# A search among crystals that contain selenium for a given band gap

The search looks among 9 crystals that contain selenium for one with a band gap of 1.70 eV ± 0.08 eV. Candidates are calculated one by one with HSE06 in VASP. All calculations used structures relaxed beforehand with PBEsol.

The mean atomic mass of each candidate is known in advance:

```json
[
  {"candidate": "Pb3TeSe2", "structure": "P-3m1", "mean atomic mass (u)": 151.2},
  {"candidate": "ZnCd5Se3S3", "structure": "P3m1", "mean atomic mass (u)": 80.0},
  {"candidate": "K5NaSe3", "structure": "P-62m", "mean atomic mass (u)": 50.6},
  {"candidate": "Mg6TeSe4S", "structure": "P3m1", "mean atomic mass (u)": 51.8},
  {"candidate": "Hf3SiSe8", "structure": "C2/m", "mean atomic mass (u)": 99.6},
  {"candidate": "HfMoSe4", "structure": "Cmmm", "mean atomic mass (u)": 98.4},
  {"candidate": "Sn3Se2S2", "structure": "P-1", "mean atomic mass (u)": 82.6},
  {"candidate": "Hf4TeSe7", "structure": "Cm", "mean atomic mass (u)": 116.2},
  {"candidate": "Ta4Te5Se", "structure": "Pm", "mean atomic mass (u)": 144.1}
]
```

Within crystals that contain selenium, earlier results link a higher mean atomic mass to a smaller band gap in most cases. Candidates are chosen with this in mind.

Candidate 1, HfMoSe4, yields 0.00 eV. To bring the value up, Mg6TeSe4S is chosen for its lower mean atomic mass of 51.8 u. It yields 2.29 eV. That is too high, so a crystal with a higher mean atomic mass comes next: ZnCd5Se3S3, with a mean atomic mass of 80.0 u. It gives 1.68 eV. With this result the crystal in question is found, after three runs.